The target is a minimum direct gap of 1.22 eV for Tl2SnAs2S6 (P-3), to within 0.03 eV. Runs with r2SCAN in GPAW at different values of the biaxial strain in the (0001) plane are used to locate it. The available settings for this search are -2.4, -1.2, 0, +1.2 and +2.4 %, so the answer has to be taken from these alone.

A first calculation at 0 % gives a value of 1.36 eV. Because the value lies above the target and the direction is not yet known, we add a run at -1.2 %. It yields 1.50 eV. Based on a linear estimate through the last two runs, the target should lie at about +1.2 %. At +1.2 %, the nearest available setting, the result is 1.22 eV. This is within the tolerance, and the search ends with three runs in total.